**Finding the biaxial strain in the (001) plane at which SiGeSnN4 (Cm) reaches a given minimum direct gap**

In this exercise we look for the biaxial strain in the (001) plane at which SiGeSnN4 (Cm) has a minimum direct gap of 3.038 eV, within 0.003 eV. The calculations are done with PBE0@PBE in GPAW. We start from structures that had already been relaxed with PBEsol. Only the settings -1, -0.5, 0, +0.5 and +1 % are open to calculation, so the search proceeds over this list alone.

Starting at +1 %, we find 2.930 eV. The first run sat at the very edge of the available settings, and its value came out too low. That leaves only one direction in which to move, so the next run uses 0 %. The result is 3.017 eV. We are closer but not yet there, so we continue in the same direction to −0.5 %, where we find 3.033 eV. The last step went the right way but not far enough, so we continue further to −1 %. This gives 3.040 eV. That is close enough to 3.038 eV to meet the tolerance, and the search is therefore finished.

The runs discussed so far are gathered here, listed in the order in which they were performed.

```json
[
  {"strain (%)": 1, "minimum direct gap (eV)": 2.930},
  {"strain (%)": 0, "minimum direct gap (eV)": 3.017},
  {"strain (%)": -0.5, "minimum direct gap (eV)": 3.033},
  {"strain (%)": -1, "minimum direct gap (eV)": 3.040}
]
```